Selecting one of the crystals of space group P-3m1 by its density

In this exercise, the density of 11 crystals of space group P-3m1 is calculated candidate by candidate with PBEsol in GPAW 26.7.0, until one is found at 6.6 g/cm³ within 0.4 g/cm³.

The mean atomic mass of each candidate is already known and is listed below.

| candidate | mean atomic mass (u) |
|---|---|
| CoRu2 | 87 |
| Mg5ZnO6 | 24 |
| Nb2W | 123 |
| CaCd2P2 | 65 |
| In3Pt2 | 147 |
| CsRbCl2 | 72 |
| Rb4TiPtH12 | 33 |
| Na2InCl3 | 45 |
| SrHfCl2 | 84 |
| ZrTi | 70 |
| Fe8Ni3Pt | 68 |

Among crystals of space group P-3m1, a higher mean atomic mass has mostly gone together with a higher density in earlier results. We use this tendency to choose among the candidates. We begin with CaCd2P2, for which the calculation gives 5.0 g/cm³. The result falls short of the target. We therefore turn to SrHfCl2, whose mean atomic mass is higher at 84 u, and obtain 6.8 g/cm³. For SrHfCl2 we obtain 6.8 g/cm³, which satisfies the condition. This concludes the search after two runs.